Calculations with PBEsol in VASP are used to locate the biaxial strain in the (010) plane at which the density of HfSn3O8 (Pmmm) equals 7.23 g/cm³ to within 0.03 g/cm³. Runs are available only at 0, +1.5, +3 and +4.5 %.

A first calculation at 0 % yields 7.48 g/cm³.
The current value is too high, and stretching a crystal usually lowers its density. This points to +1.5 % as the next setting. It gives 7.30 g/cm³.
The step helped but did not suffice. At +4.5 %, further along, the result is 6.97 g/cm³.
The target falls between +1.5 % and +4.5 %. A run at +3 % gives 7.13 g/cm³.
The search ends without a match. Results for +1.5 % and +3 %, adjacent settings, lie on either side of 7.23 g/cm³, both outside the tolerance. The nearest is +1.5 % at 7.30 g/cm³. Interpolating linearly gives about +2.1 %.